## Matching a wanted effective electron mass across crystals that contain oxygen

Which of 11 crystals that contain oxygen has an effective electron mass of 0.354 mₑ, within 0.010 mₑ? The effective electron mass is calculated with PBE+D3 in Quantum ESPRESSO, one candidate at a time. The structures used here come from an earlier relaxation with PBE.

Earlier calculations give the band gap of each candidate:

```
candidate          band gap (eV)
Ge2N2O (Cmc2_1)             2.47
LiSiNO (Pca2_1)             5.32
Na7AgB4O10 (P1)             2.69
KNa7B4O10 (P1)              3.67
CsSbH2O4 (P2_1)             2.79
SnCO4 (I-4)                 2.64
SiGeO4 (P2_1)               4.04
SiO2 (C222_1)               5.56
Cs6IClO2 (P-6m2)            1.66
Cs3ClO (P6_3/mmc)           1.78
KBiO2 (R-3m)                0.95
```

Earlier results hold a useful trend for crystals that contain oxygen. Their effective electron masses mostly rise with their band gaps, so a larger band gap points to a larger effective electron mass, and this guides the choice. Starting with CsSbH2O4, the effective electron mass comes out as 0.627 mₑ. The result is too high. With a smaller band gap of 0.95 eV, KBiO2 is next and gives 0.353 mₑ. Its value matches the target of 0.354 mₑ within the tolerance, so this is the crystal we were looking for.